Goal: an effective electron mass of 0.206 mₑ, within 0.010 mₑ, among 10 sheets that contain antimony. Method: r2SCAN+D3(BJ) in VASP 6.6.1, applied to one candidate after another. For each candidate, earlier calculations provide the minimum direct gap. These values are collected below.

| candidate | form | minimum direct gap (eV) |
|---|---|---|
| SbI3 | 2 layers | 2.41 |
| Sb6Te4Se4S | 2 layers | 0.58 |
| BiSbS3 | single layer | 1.63 |
| Bi3SbTe6 | 2 layers | 0.81 |
| BiSb3Te6 | 2 layers | 0.68 |
| InSbS | 4 layers | 1.57 |
| BiSbS2I2 | 2 layers | 1.95 |
| Sb4Te4SeS | single layer | 0.99 |
| Sb2Te3 | single layer | 1.08 |
| Ge3Sb2O9 | 2 layers | 4.21 |

Earlier results on sheets that contain antimony help here. Where the minimum direct gap is larger, the effective electron mass is mostly larger. The next candidate is chosen on this basis. The search begins with SbI3, which gives 0.409 mₑ. We are above the target. We pick a crystal with a smaller minimum direct gap. That is BiSbS3, with 1.63 eV, and it gives 0.294 mₑ. The linear estimate from the last two results is a minimum direct gap of about 1.03 eV. Among the remaining candidates, Sb4Te4SeS is nearest, with 0.99 eV. The result is 0.127 mₑ. Drawing a straight line through the last two results gives about 1.29 eV for the minimum direct gap. Of those left, Sb2Te3 (1.08 eV) is nearest: 0.111 mₑ. The result for Sb2Te3 moved away from the target, against the rule of thumb. So the minimum direct gap is not all that counts. The search continues. We are below the target. We pick a crystal with a larger minimum direct gap. That is InSbS, with 1.57 eV, and it gives 0.203 mₑ. That crystal meets the target of 0.206 mₑ. The search ends after five runs.